In this example, the pressure is sought at which the density of SrSc2HfO6 (Imm2) reaches 5.950 g/cm³, within 0.030 g/cm³. The question is answered by calculations with CHGNet 0.3.0 in the chgnet package. It should be kept in mind that runs are possible at 0, 4, 8 and 16 GPa and at no other settings.

To begin with, a calculation is made at 0 GPa. It gives 5.783 g/cm³. So far the result is too low. It is known that pressure raises the density. Accordingly, 4 GPa is tried next, and 5.959 g/cm³ is obtained.

The required accuracy has been reached, and the search is finished with two runs. If the runs are interpolated, exactly 5.950 g/cm³ would be reached at about 3.80 GPa.